Search over strain along [100] under uniaxial stress for a specified minimum optical phonon frequency of TiO2 (I4_1/amd)

This entry records a search for the strain along [100] under uniaxial stress at which TiO2 (I4_1/amd) has a minimum optical phonon frequency of 123 cm⁻¹, to within 1 cm⁻¹. All runs use PBEsol in the unnamed code. Only the settings -0.75, 0, +0.75 and +1.5 % were available for the calculations.

Starting at 0 %, the calculation yielded 134 cm⁻¹.

The value exceeds the target, and one run alone does not indicate the direction. A second run at +1.5 % gave 109 cm⁻¹.

A straight line through the last two runs reaches the target at about +0.66 %. The nearest available setting, +0.75 %, gave 123 cm⁻¹.

The result agrees with the target of 123 cm⁻¹ within the tolerance, so no further runs are needed. The search took three runs.